We determine the pressure at which the minimum direct gap of Li4AgBr5 (I4/mmm) reaches 3.342 eV within 0.009 eV, using PBE calculations in VASP. Within this study, simulations are restricted to 0, 0.5, 1 and 2 GPa.

Initially, at 0 GPa, the value is 3.326 eV. With the first run at an extreme setting falling short of the target, the search continues only toward the remaining side. At 1 GPa, the value is 3.410 eV. The results at 0 GPa and 1 GPa bracket the target. At 0.5 GPa, between them, the value is 3.370 eV. No setting meets the tolerance. The target of 3.342 eV lies between the results for the neighbouring settings 0 GPa and 0.5 GPa, yet neither is close enough. The closest is 0 GPa, with 3.326 eV. A straight line between the two results reaches the target at about 0.18 GPa.